Using VASP with PBE, we determined which share of Si replaced by Sn brings the Young's modulus of Si (diamond) to 143 GPa, allowing a deviation of 4 GPa. Runs are available at 0, 12.5, 50, 75 and 100 % and at no other settings.

The initial setting of 12.5 % results in 131 GPa. The value falls short of the target. To establish the direction of change, we ran a second calculation at 75 %, which yields 65 GPa. The last two values, joined by a straight line, point to about 1 %. Since 0 % is the closest available setting, it was used next and gives 152 GPa. Although the target of 143 GPa is bracketed by the results for the adjacent settings 0 % and 12.5 %, both lie outside the tolerance. Of the two, 0 % gives the closer value, 152 GPa. Linear interpolation suggests that the target would be reached at roughly 5 %.